The biaxial strain in the (001) plane at which the mean nearest-neighbour distance of HfTa3NbC5 (Imm2) reaches 2.2331 Å, within 0.0020 Å, is determined from PET-OMat-S calculations performed with UPET. Only the settings -1.5, -0.75, 0, +0.75 and +1.5 % were accessible to the calculations.

At +0.75 %, a value of 2.2494 Å is obtained. Because stretching a crystal usually moves its atoms apart and the current value was too high, 0 % was chosen for the next run, giving 2.2430 Å. From a straight line through the two most recent results, the target is expected at about -1.16 %. At -1.5 %, the nearest available setting, 2.2224 Å is obtained. A linear estimate from the last two runs places the target near -0.72 %, so the closest available setting, -0.75 %, is used next and yields 2.2339 Å. The result falls within the tolerance, and the search was terminated at this point.

Every run is reported in the table below in the order in which it was made.

```
strain (%)	mean nearest-neighbour distance (Å)
0.75	2.2494
0	2.2430
-1.5	2.2224
-0.75	2.2339
```